At what biaxial strain in the (001) plane does Zr4Ti3N7 (C2/m) have a strain normal to the plane of 1.40 %, to within 0.20 %? I find out with calculations in MACE 0.3.16, using MACE-MPA-0. Calculations can be done at -2, -1, +1 and +2 % and at no other settings.

Beginning with -1 %, I get 0.86 %. Because a crystal that is stretched in a plane usually gets thinner across it, a value that is too low tells me which side to search. I choose -2 % and obtain 1.75 %. I end the search without a match. Between -2 % and -1 %, two neighbouring settings, the result passes 1.40 %, yet both fall outside the tolerance. Of the two, -2 % comes closest with 1.75 %. Interpolating linearly, I place the target at about -1.6 %.